In this exercise I search 13 crystals of space group C2/m for a band gap of 1.451 eV, within 0.100 eV, calculating one candidate at a time with LDA in GPAW. All calculations start from structures relaxed with another method, PBEsol.

The mean atomic mass is known for all candidates. The table below shows it.

```
candidate   mean atomic mass (u)
ScInCu2O4                   43.9
W3Mo5                      128.9
Zr2TaWC4                    74.4
Sn6C5                       70.2
TiZnO3                      32.2
Sb4Te3Se3                  110.7
Pb4TeSe3                   149.2
MgGeO3                      29.0
Al5GaN6                     24.1
Zn3Si2GeN6                  34.1
LiGaSiO4                    24.1
Li2CO3                      12.3
CoGe                        65.8
```

Earlier results for crystals of space group C2/m show that those with a higher mean atomic mass mostly have a smaller band gap. I use this to choose the next candidate.

I start with LiGaSiO4. The calculation gives 3.496 eV. I need a lower value, so I go to a crystal with a higher mean atomic mass. For Zr2TaWC4, with 74.4 u, I get 0.000 eV. By a straight line through the two latest results, the target should lie at a mean atomic mass near 53.5 u. The remaining crystal closest to this is ScInCu2O4 (43.9 u). Its result is 1.173 eV. A straight line through the last two results puts the target at a mean atomic mass of about 36.7 u. Of the candidates left, Zn3Si2GeN6 comes nearest (34.1 u), and it gives 1.460 eV. That fits 1.451 eV within the tolerance, and the search ends after four runs.